Which share of O replaced by S puts the lattice parameter a of Zr2HfTiO8 (C222) at 6.658 Å, within 0.100 Å? Calculations with PBEsol in Quantum ESPRESSO settle it. Runs are only available at 0, 25, 75 and 100 %.

Starting at 75 %: 6.946 Å. Too high. With one point the direction is unclear, so a second run at 0 % gives 5.560 Å. 0 % and 75 % bracket the target, so 25 % is next. It gives 6.294 Å. There is no setting that hits 6.658 Å. It falls between the results of the adjacent settings 25 % and 75 %, both outside the tolerance. Closest: 75 %, with 6.946 Å. By linear interpolation the target corresponds to about 53 %.